# Finding the biaxial strain in the (110) plane that gives Sr3HfTiO7 (I4mm) the wanted volume per atom

At which biaxial strain in the (110) plane does the volume per atom of Sr3HfTiO7 (I4mm) reach 13.81 Å³, within 0.02 Å³? I answer this question with PBEsol calculations in Quantum ESPRESSO 7.5. I can only run the calculation at the following settings: 0, +0.75, +1.5 and +2.25 %.

I start with a run at 0 % and obtain 13.69 Å³. My result is too low at this point. Since stretching a crystal usually gives it more volume, the next setting should be +0.75 %. It gives 13.82 Å³. With this I have reached 13.81 Å³ within the tolerance, after two runs in all.